## Search among crystals of space group P3m1 for a target density

Among 12 crystals of space group P3m1, the search looks for a density of 4.6 g/cm³, allowing 0.3 g/cm³. Each candidate is calculated separately with LAK in VASP.

The candidates and their known mean atomic masses:

```
candidate  mean atomic mass (u)
Co2NiIr                    92.2
TaNbN2                     75.5
AlGaInN3                   42.3
TaWN                      126.3
Al5BN6                     19.1
LuYO3                      62.4
In3As2P                    87.5
AlGaInP3                   50.7
Al2GaAs3                   58.1
GaAl3N4                    25.8
SiGe2C                     46.3
HfTi4NbN6                  45.6
```

For crystals of space group P3m1, earlier results link a higher mean atomic mass to a higher density in most cases. Candidates are chosen with this in mind.

First, LuYO3 is calculated. Result: 7.7 g/cm³.

Too high. A crystal with a lower mean atomic mass is chosen, AlGaInN3 (42.3 u), and gives 5.5 g/cm³.

A straight line through the last two results puts the target at a mean atomic mass of about 34.1 u. Of the remaining candidates, GaAl3N4 comes nearest (25.8 u) and gives 4.0 g/cm³.

No match was found in this search. Based on the computed values and the rule used to pick candidates, the crystal sought should have its mean atomic mass between 25.8 u and 42.3 u. The untried candidates all lie outside this range. GaAl3N4 came closest, with 4.0 g/cm³.